# ZnSO4 (F-43m): adjusting pressure to reach a required lattice parameter a

The task is to find the pressure at which ZnSO4 (F-43m) has a lattice parameter a of 7.7247 Å, to within 0.0090 Å. Calculations with vdW-DF-cx, run in Quantum ESPRESSO 7.5, are used for this. The setting can take only the values 0, 1.5, 3, 4.5 and 6 GPa, and each run uses one of these.

At 4.5 GPa, the starting point, the result is 7.6902 Å. The value so far is too low. Since pressure usually shortens the lattice parameters, the next setting is 1.5 GPa, which gives 7.7755 Å.

The last two results, joined by a straight line, meet the target at about 3.3 GPa. At 3 GPa, the available setting closest to this, the result is 7.7306 Å. The target is reached within the tolerance after three runs, and the search ends here.